How the share of Al replaced by Sc can bring AlN (zinc blende) to a wanted shear modulus

Using VASP with PBEsol, runs at several settings were made to find the share of Al replaced by Sc at which the shear modulus of AlN (zinc blende) is 57.3 GPa, within 4.0 GPa. Only the settings 0, 25, 50, 75 and 100 % were available for the runs.

At 100 %, the first calculation gives 43.9 GPa. A value below the target was obtained in the first run, which used a setting at one end of the range. The search is therefore continued on the one remaining side, with 75 %. The result is 49.0 GPa. According to a straight line through the last two points, the target lies at about 34 %. The nearest setting that can be used is 25 %, which gives 79.9 GPa. A straight line through the last two runs reaches the target at about 62 %, so the next run was made at the nearest available setting, 50 %, which gives 58.1 GPa. Since this result lies within the tolerance, the search was complete after four runs.